Identification among crystals of space group P3m1 of a crystal with a given elastic constant C44

Which of 13 crystals of space group P3m1 has an elastic constant C44 of 98 GPa, to within 4 GPa? Candidates are calculated one after another with PET-OMat-S in UPET. The following table lists the mean nearest-neighbour distance of the candidates, taken from previous calculations.

| candidate | mean nearest-neighbour distance (Å) |
|---|---|
| V3Al2WC2 | 2.21 |
| Cd4Hg2Se5S | 2.66 |
| In6SbAsP2N2 | 2.42 |
| LiInTe2 | 2.84 |
| TiNbRuN3 | 2.10 |
| PtSnPb4C4 | 2.34 |
| Mg2ZnTe2S | 2.61 |
| MgCd7Se8 | 2.67 |
| ZrMoCN | 2.20 |
| SiSnC2 | 1.97 |
| Y3Sc2AlN6 | 2.31 |
| MnZn2CdO4 | 2.04 |
| In2Pd2Bi | 2.80 |

In earlier results for crystals of space group P3m1, those with a larger mean nearest-neighbour distance have, for the most part, a lower elastic constant C44. The selection of candidates takes this into account.

1. The search begins with Mg2ZnTe2S, for which the calculated elastic constant C44 is 12 GPa.
2. Too low. The search turns to TiNbRuN3, whose mean nearest-neighbour distance of 2.10 Å is smaller, and finds 73 GPa.
3. With the value too low, SiSnC2 is chosen next for its smaller mean nearest-neighbour distance of 1.97 Å. The calculation returns 100 GPa.

The result is within the tolerance, and the search ends with this crystal.